The task is to find, among 16 films with (100) faces, one whose work function equals 5.28 eV within 0.10 eV. Calculations with LDA in Quantum ESPRESSO are done one candidate at a time.

Each candidate's mean nearest-neighbour distance is available from earlier calculations. These values appear in the table that follows.

| candidate | crystal structure | film | mean nearest-neighbour distance (Å) |
|---|---|---|---|
| WO2(100) | rutile | 9.9 Å | 1.9264 |
| CaZrAl2Pb2(100) | I4mm | 6.4 Å | 2.9301 |
| V5Se2O8(100) | – | 11 Å, Se at the surface | 1.9003 |
| YAg2(100) | I4/mmm | 5.4 Å | 2.9072 |
| CoNi2Pd3(100) | C2/m | 12.8 Å | 2.5038 |
| Cu2IN(100) | I-4m2 | 3.5 Å | 1.9239 |
| HfTi5N6(100) | C2/m | 4.5 Å | 1.9924 |
| Sc3AlIn2N6(100) | C2/m | 4.7 Å | 2.0711 |
| CaZnBeGe2(100) | P4/nmm | 6.1 Å | 2.4800 |
| WP(100) | Pnma | 5.7 Å | 2.4144 |
| V5S2O8(100) | – | 11 Å, S at the surface | 1.8825 |
| VO2(100) | – | 11 Å, O at the surface | 1.8253 |
| Pt2SiGe(100) | Pmn2_1 | 3.6 Å | 2.4207 |
| CrCoAs(100) | P4/nmm | 8.8 Å | 2.3376 |
| BaZrGe2(100) | Pmn2_1 | 5.8 Å | 2.7511 |
| TiSi(100) | Pnma | 9.6 Å | 2.4224 |

We draw on earlier results for films with (100) faces. In these, a larger mean nearest-neighbour distance usually comes with a smaller work function. The search is guided accordingly.

The search starts with Pt2SiGe(100), which gives 5.05 eV.

The value is too low. A smaller mean nearest-neighbour distance is called for, so CrCoAs(100) comes next (2.3376 Å). The result is 4.82 eV.

This result for CrCoAs(100) runs against the rule of thumb. Other factors besides the mean nearest-neighbour distance play a part. The search proceeds. As the value falls short of the target, a crystal with a smaller mean nearest-neighbour distance is chosen next. This is Sc3AlIn2N6(100), at 2.0711 Å, and the result is 4.17 eV.

Contrary to the guide, Sc3AlIn2N6(100) took us further from the target. Evidently the mean nearest-neighbour distance does not decide everything. We go on. Since the value lies below the target, the search moves to a smaller mean nearest-neighbour distance and takes VO2(100) (1.8253 Å), which yields 6.00 eV.

A straight line through the two latest results suggests a mean nearest-neighbour distance of about 1.9220 Å. Since Cu2IN(100) lies nearest, at 1.9239 Å, it is calculated next. The value is 5.26 eV.

The result matches the target of 5.28 eV. This crystal is the one sought.